Among 17 crystals of four elements, one was sought with a maximum zone-centre phonon frequency without LO shift of 123.96 cm⁻¹, within 20.00 cm⁻¹. The PBE calculations, run in the unnamed plane-wave code, took one candidate at a time. The table below shows the volume per atom for every candidate, taken from earlier calculations.

| candidate | volume per atom (Å³) |
|---|---|
| La2YAlO6 (P4/mmm) | 13.7 |
| GaInCu2O4 (P-3m1) | 12.8 |
| ZrTiPb2O6 (I4/m) | 13.4 |
| YScAl2O6 (P2_1/c) | 11.5 |
| CdHg3SeS3 (Amm2) | 27.6 |
| GaInHgTe4 (I-4) | 35.9 |
| SiGe2PbO8 (Pmmm) | 10.6 |
| TiTa2NbC4 (R3m) | 11.0 |
| Ti3Al2W3C4 (P-3m1) | 12.4 |
| Ba2ZnMoO6 (Fm-3m) | 13.7 |
| WMoSi3Ge (Amm2) | 14.1 |
| K2NaGaAs2 (Ibam) | 28.3 |
| Ga4SbAs2P (Cm) | 24.5 |
| Ba4Zr5SnO15 (Cmmm) | 15.0 |
| LaSc2GaO6 (R3) | 12.3 |
| Na2CrFeF6 (C2/m) | 12.5 |
| CdSn2Te2Se (P3m1) | 29.7 |

This rule held for crystals of four elements in earlier results: those with a larger volume per atom mostly had a lower maximum zone-centre phonon frequency without LO shift. It shaped the order of the search.

The first candidate was Ti3Al2W3C4, with a maximum zone-centre phonon frequency without LO shift of 707.30 cm⁻¹. That was too high, so the next candidate had a larger volume per atom: K2NaGaAs2, with 28.3 Å³. It gave 214.49 cm⁻¹. Joining the last two results with a straight line suggested a volume per atom near 31.2 Å³. CdSn2Te2Se, at 29.7 Å³, was the nearest remaining choice and gave 132.78 cm⁻¹. CdSn2Te2Se met the target with 132.78 cm⁻¹, after three runs.